Cr2SI2O (Pmm2): the pressure required for a prescribed mean nearest-neighbour distance

The aim was to find the pressure that brings the mean nearest-neighbour distance of Cr2SI2O (Pmm2) to 2.3509 Å, within a tolerance of 0.0010 Å, on the basis of r2SCAN+rVV10 calculations carried out in VASP. Runs can be carried out only at 0, 1, 2 and 3 GPa, with no intermediate settings.

We began at 0 GPa, which yields 2.3667 Å. With the current value too high, the choice of the next setting follows from the fact that pressure usually brings the atoms closer together. Accordingly, 1 GPa is calculated next and yields 2.3588 Å. A straight line through the last two runs reaches the target at about 2.0 GPa. The nearest available setting is 2 GPa, which gives 2.3510 Å. With this result inside the tolerance, the search stops, having taken three runs in total.